Among 8 crystals of space group P2/c, one with a formation energy of -1.944 eV/atom to within 0.030 eV/atom was sought. Candidates were calculated one at a time with PBE+D3(BJ) in GPAW 26.7.0. For reference, the table below lists the mean nearest-neighbour distance of all candidates, taken from earlier calculations.

\begin{tabular}{lr}
\hline
candidate & mean nearest-neighbour distance (Å) \\
\hline
TiCl4 & 2.258 \\
MgCdCl4 & 2.536 \\
HfCl4 & 2.385 \\
HfI4 & 2.768 \\
SnCl4 & 2.412 \\
ZrI4 & 2.779 \\
ZrBr4 & 2.551 \\
ZrCl4 & 2.392 \\
\hline
\end{tabular}

Since, for crystals of space group P2/c, a larger mean nearest-neighbour distance has mostly been found together with a higher formation energy, this trend served as a guide for the choice. To begin, HfI4 is taken, giving a formation energy of -1.254 eV/atom. As the value is above the target, HfCl4 is chosen next for its smaller mean nearest-neighbour distance of 2.385 Å, and it gives -1.960 eV/atom. The search stops with HfCl4, which gives -1.960 eV/atom and so meets the target.